Calculations with r2SCAN, run in GPAW 26.7.0, are used here to find the share of Y replaced by Lu that brings the density of YCd (CsCl type) to 6.43 g/cm³ within 0.20 g/cm³. Not every setting is open to calculation. Runs can be carried out at 0, 33.3, 66.7 and 100 % only.

The first run, at 33.3 %, gives 7.54 g/cm³. That is too high, and one run does not show which way to go, so a second run is made at 100 %. It gives 9.91 g/cm³. The last two points, joined by a straight line, suggest about 2 %. Taking the nearest setting, 0 %, the result is 6.43 g/cm³. With that, the target of 6.43 g/cm³ is met within the tolerance after three runs.